Using PBEsol in GPAW, we look for the biaxial strain in the (100) plane that gives HfCoW (Fmmm) a density of 15.164 g/cm³, within 0.030 g/cm³. Only a discrete set of settings can be examined here, namely -1.5, -0.75, 0, +0.75 and +1.5 %.

At 0 %, the starting point, the result is 15.410 g/cm³. The value so far is too high. Since stretching a crystal usually lowers its density, the next setting lies on the side that corrects this, and it is +0.75 %. It gives 15.281 g/cm³. A straight line through the last two points meets the target at about +1.43 %. The nearest available setting, +1.5 %, yields 15.156 g/cm³. The result meets the target of 15.164 g/cm³ within the tolerance, which ends the search after three runs.

It is useful to see the whole sequence at once, and the table below gives each run in the order in which it was made.

```json
[
  {"strain (%)": 0, "density (g/cm³)": 15.410},
  {"strain (%)": 0.75, "density (g/cm³)": 15.281},
  {"strain (%)": 1.5, "density (g/cm³)": 15.156}
]
```